At which biaxial strain in the (001) plane would the band gap of SrTe (rock salt) come to 2.054 eV, within 0.008 eV? This was determined by SCAN calculations in VASP 6.6.1. Only the settings -1.5, 0, +1.5 and +3 % were available for the runs.

At 0 %, the first run gave 2.133 eV.
Being too high, the first result alone did not indicate which way to move. A second run at -1.5 % gave 2.059 eV.
The result lay close enough to the target of 2.054 eV, so the search stopped here.